**The mean nearest-neighbour distance of ZnCd2Te3 (Imm2) as a function of biaxial strain in the (010) plane**

The aim is to find the biaxial strain in the (010) plane that brings the mean nearest-neighbour distance of ZnCd2Te3 (Imm2) to 2.6570 Å, within 0.0010 Å. Each run is a bond-order calculation in LAMMPS 22 Jul 2025. For reference, the available settings are -3, -2, -1 and 0 %, and no others.

At 0 %, the first calculation yields 2.6857 Å. It is known that stretching a crystal usually moves its atoms apart. With the current value too high, the next setting to try is -2 %, which yields 2.6669 Å. A linear estimate from the last two runs puts the target near -3.1 %. The closest setting that can be used is -3 %, and it gives 2.6576 Å. With this, the target of 2.6570 Å is reached within the tolerance, and no further runs are needed.